At which pressure does the lattice parameter c of PbO2 (rutile) come to 3.408 Å, within 0.001 Å? We answer this with calculations using PBEsol in VASP. The setup permits runs at 0, 1.5, 3 and 6 GPa. No intermediate or further settings enter the calculation.

We begin with a run at 0 GPa. It gives 3.413 Å.

So far the value is too high. We know that pressure usually shortens the lattice parameters. The next run therefore uses 3 GPa and returns 3.408 Å.

The value falls within the tolerance. We stop the search.